Searching among crystals that contain aluminium for a prescribed phonon-limited resistivity at 300 K

We seek, among 11 crystals that contain aluminium, a crystal with a phonon-limited resistivity at 300 K of 20.2 μΩ cm to within 2.0 μΩ cm. Each candidate is calculated in turn with PBEsol, using the unnamed plane-wave code.

Previous calculations have already established the Drude plasma energy of the candidates, and these values are listed here.

```
candidate          Drude plasma energy (eV)
TiAl (Pmma)                           3.698
Lu2AlSi2 (Immm)                       4.369
TiAlCuIr (F-43m)                      3.795
TaAl2Rh (P4/mmm)                      5.259
Al2Ni (P-3m1)                         6.277
Al4CuRh (I422)                        6.312
TaAlCu (Imma)                         3.591
AlNiAg (I4mm)                         6.645
Al3NiRh2 (P4/mmm)                     4.972
Ti3AlB (Pm-3m)                        3.310
AlNi (R-3m)                           6.356
```

Earlier results for crystals that contain aluminium show that those with a higher Drude plasma energy mostly have a lower phonon-limited resistivity at 300 K. This guides the choice among the candidates.

For the first candidate, TiAl, the phonon-limited resistivity at 300 K is found to be 30.9 μΩ cm. To bring the result down, a crystal with a higher Drude plasma energy is chosen, namely Lu2AlSi2 at 4.369 eV, and it yields 21.0 μΩ cm. That agrees with 20.2 μΩ cm within the tolerance, so this crystal is the one we were looking for.